Using GPAW 26.7.0 with WC, we search for the pressure at which CdAg (CsCl type) reaches a mean nearest-neighbour distance of 2.8383 Å, within 0.0020 Å. Calculations are available only at the following settings: 0, 1.5, 3 and 6 GPa.

A first run at 1.5 GPa yields 2.8511 Å. The value so far is too high. Since pressure usually brings the atoms closer together, the next setting should lie on the side this indicates, so we try 3 GPa. It gives 2.8382 Å. With this, the target of 2.8383 Å is met within the tolerance, and the search is complete. By interpolation between the runs, we can estimate that exactly 2.8383 Å is reached at about 2.99 GPa.